**Which of the crystals that contain arsenic has the volume per atom we are after**

The question was which of 11 crystals that contain arsenic has a volume per atom of 21.247 Å³, within 0.400 Å³. I calculated the volume per atom one candidate at a time with MS2 in GPAW. For guidance I had the mean atomic mass of all candidates already, as in this table.

```
candidate,structure,mean atomic mass (u)
CdGeAs2,I-42d,84
AlGa2AsP2,P3m1,51
Al2GaAsP2,P3m1,43
In2SbAs,P3m1,107
Li2ScAsS4,C2/m,33
MgSiAs2,I-42d,51
Al5GaAs6,P31m,55
AlGaIn2As2P2,Fmm2,67
AlAs,NiAs type,51
Li3As,P6_3/mmc,24
BaAgAs,P-6m2,107
```

For crystals that contain arsenic, previous results suggest that the mean atomic mass and the volume per atom mostly rise together. Candidates with a higher mean atomic mass should therefore have a larger volume per atom, and I chose on that basis. I started with MgSiAs2, which gave 23.436 Å³. The value was above the target. Going to a lower mean atomic mass meant Al2GaAsP2, at 43 u, which gave 21.312 Å³. That matches the target of 21.247 Å³, so the search among the crystals ended here after two runs.